What pressure gives InAlSb2 (R3m) a volume per atom of 32.987 Å³, within 0.070 Å³? PBE calculations in CP2K 2026.2 provide the answer. The choice is limited to 0, 0.5, 1, 1.5 and 2 GPa, since runs are possible only there.

Starting at 0 GPa, the value is 33.508 Å³. So far the result is too high, and pressure lowers the volume per atom. The search therefore continues with 0.5 GPa, giving 33.123 Å³. Since the last step fell short, the search moves on to 1 GPa, which gives 32.761 Å³. The neighbouring settings 0.5 GPa and 1 GPa bracket the target of 32.987 Å³, but neither result lies within the tolerance. The closest is 0.5 GPa, with 33.123 Å³. A straight line between the two results reaches the target at about 0.69 GPa.

All runs described above are collected here in order.

```
pressure (GPa),volume per atom (Å³)
0,33.508
0.5,33.123
1,32.761
```